At which strain along [110] under uniaxial stress does the volume per atom of Ga2CuAgSe4 (I-4) come to 24.122 Å³, within 0.010 Å³? Calculations with MACE-MPA-0, carried out in MACE, are used to answer this. A run may be performed at each of the settings -2.25, -1.5, -0.75 and 0 %, but at no other setting.

Starting at 0 %, the calculation gives 24.222 Å³. The current value is too high. It is known that stretching a crystal usually gives it more volume, so the search continues with −0.75 %, which yields 24.161 Å³. A linear estimate from the last two results places the target at about −1.23 %. The closest setting available, −1.5 %, gives 24.095 Å³. The target of 24.122 Å³ lies between the results for −1.5 % and −0.75 %, which are neighbouring settings, but neither result is within the tolerance. The closer of the two is −1.5 %, with 24.095 Å³. A straight line between the two results reaches the target at about −1.19 %.